Goal: find among 11 crystals that contain aluminium a crystal whose density is 7.664 g/cm³, within 0.300 g/cm³. Each candidate was calculated separately with PBEsol in the unnamed plane-wave code. The mean atomic mass was already known for every candidate and is listed below.

```
candidate             mean atomic mass (u)
Al2Ga6In4Sb9As3 (Cm)                 93.84
Nb3AlRu8 (R3m)                       92.86
Al5Cu (P2/m)                         33.08
AlGa3In2Sb6 (P31m)                   99.70
AlInP2 (Pmc2_1)                      50.94
Al3Ga2AsP4 (R3m)                     41.92
Al2CoIr (P4/mmm)                     76.28
EuZn2AlPt (Imm2)                    100.96
Al3AgAs2Se2 (P-4m2)                  62.08
Sc2AlGaO6 (P-6m2)                    28.26
TiAlAg2 (P4mm)                       72.65
```

For crystals that contain aluminium, earlier results indicated that the density is mostly higher where the mean atomic mass is higher. The choice was guided by this.

The search began with AlInP2. Its density was 3.721 g/cm³. This was too low, so a crystal with a higher mean atomic mass came next: Nb3AlRu8, whose mean atomic mass is 92.86 u. It gave 10.246 g/cm³. Joining the last two results by a straight line gave a mean atomic mass of about 76.27 u. We took Al2CoIr, the nearest remaining candidate at 76.28 u, and got 10.256 g/cm³. The result for Al2CoIr moved away from the target, against the rule of thumb, so the mean atomic mass was not all that counted. The search went on. Since the result was too high, we chose Al3AgAs2Se2, with a lower mean atomic mass (62.08 u). Its result was 4.387 g/cm³. The last two results, on a straight line, pointed to a mean atomic mass of about 70.01 u. Among those left, TiAlAg2 (72.65 u) was nearest. Its result was 7.474 g/cm³. With 7.474 g/cm³, TiAlAg2 met the target of 7.664 g/cm³. The search took five runs.